Crystals of space group C2 that contain sulfur and their band gaps: finding a match

The question is which of 15 crystals of space group C2 that contain sulfur has a band gap of 0.34 eV, within 0.07 eV. We calculate the band gap with r2SCAN+D3(BJ) in the unnamed plane-wave code, one candidate at a time.

So before starting, here is the mean nearest-neighbour distance of each candidate, as found in earlier calculations.

```
candidate,mean nearest-neighbour distance (Å)
Ge2SeS3,2.247
Hf3Te2Se2S2,2.636
AlPSe2S2,2.145
Al2In2S5O,2.246
In2Cu2Se3S,2.381
Zr3Te2Se2S2,2.659
Sc4Se2SO3,2.255
Zr2HfTe2Se2S2,2.648
GaAg2BSe2S2,2.167
InPSe2S2,2.179
ScPSe2S2,2.171
BiTeS2,2.576
In2Cu2SeS3,2.354
GaPSe2S2,2.147
ZrHf2Te2Se2S2,2.641
```

Among crystals of space group C2 that contain sulfur, a larger mean nearest-neighbour distance has mostly gone with a smaller band gap in earlier results, so we can use the mean nearest-neighbour distance as a guide.

First we calculate InPSe2S2. The result is 2.15 eV. The value is above the target, so we move to Zr3Te2Se2S2, with its larger mean nearest-neighbour distance of 2.659 Å. It gives 0.37 eV. That meets the target of 0.34 eV within the tolerance, so this crystal is the answer. The search took two runs.